For MgP4 (P2_1/c), the refractive index at 589 nm depends on the share of P replaced by As. The aim is a refractive index at 589 nm of 4.190, within 0.020. We calculate it with PBEsol in VASP 6.6.1. Only the settings 0, 12.5, 50, 75 and 100 % can be computed. Values between them are not available.

The search starts at 75 %, which gives 4.316. So far the value is too high. To learn which way to go, we calculate at 12.5 % as well. This gives 4.080. A straight line through the two latest results suggests about 42 %. Since 50 % is the nearest setting, we run there. It gives 4.178. The result is close enough to 4.190. The search is complete after three runs.

The runs described so far are gathered in the table below, in their original order.

| share replaced (%) | refractive index at 589 nm |
|---|---|
| 75 | 4.316 |
| 12.5 | 4.080 |
| 50 | 4.178 |